For TiAl3 (Cu3Au type) I look for the strain along [110] under uniaxial stress at which the Fermi velocity comes to 5.14 ×10⁵ m/s, within 0.01 ×10⁵ m/s, using revTPSS calculations in VASP 6.6.1. For this question I work with the settings -3, -2, -1 and 0 % only, because those are the ones at which a run can be done.

Starting at 0 %, I find 5.22 ×10⁵ m/s.

My first run used a setting at one end of the range, and the value came out too high. That leaves settings on one side only, so I try -2 % next, which gives 5.18 ×10⁵ m/s.

That moved in the right direction, though not far enough. The next run is at -3 %, further on, and gives 5.14 ×10⁵ m/s.

This is close enough to the target of 5.14 ×10⁵ m/s, and the search ends after three runs.